**Lattice parameter c of Si3SnO8 (Pmmm) as a function of share of Si replaced by Ge**

Goal: find the share of Si replaced by Ge at which the lattice parameter c of Si3SnO8 (Pmmm) equals 6.268 Å to within 0.010 Å. Method: PBEsol calculations in VASP 6.6.1. For this question, the set of allowed settings is fixed: 0, 33.3, 66.7 and 100 %.

At 0 %, the first run gives 6.214 Å. The result of the first run, made at the edge of the range of settings, was below the target. This leaves settings on one side only. Of these, 66.7 % is run next, with the result 6.337 Å. A straight line through the last two runs reaches the target at about 29 %. The nearest available setting is 33.3 %, and it gives 6.264 Å. The result meets the target of 6.268 Å within the tolerance. The search stops here.